At what biaxial strain in the (0001) plane does the mean nearest-neighbour distance of ZrTi3MoN5 (R3m) come to 2.1459 Å (within 0.0009 Å)? To find out, we ran PET-OMat-S calculations in UPET. Only a fixed set of settings is available for runs, namely -2.4, -1.6, -0.8 and 0 %.

Our first run is at 0 %, with a result of 2.1521 Å.

Given that stretching a crystal usually moves its atoms apart, and with the last value too high, the search moves on to -0.8 %. That run gives 2.1457 Å.

The target of 2.1459 Å is met within the tolerance, and the search ends here.

If we interpolate between the runs, the value would be exactly 2.1459 Å at about -0.775 %.